Search for the share of S replaced by Te that yields a specified density in NbAg3S4 (P-43m)

Runs at different values of the share of S replaced by Te were performed with LDA in GPAW 26.7.0 in order to bring the density of NbAg3S4 (P-43m) to 6.2 g/cm³, within 0.1 g/cm³. Runs are possible at 0, 25, 50 and 75 % only, and no other settings were considered.

A first run at 25 % gives 5.2 g/cm³. With the value too low and the direction of change not yet known, a second setting, 75 %, is tried. This gives 6.2 g/cm³. This result meets the target within the tolerance. The search was accordingly concluded, two runs having been made in all.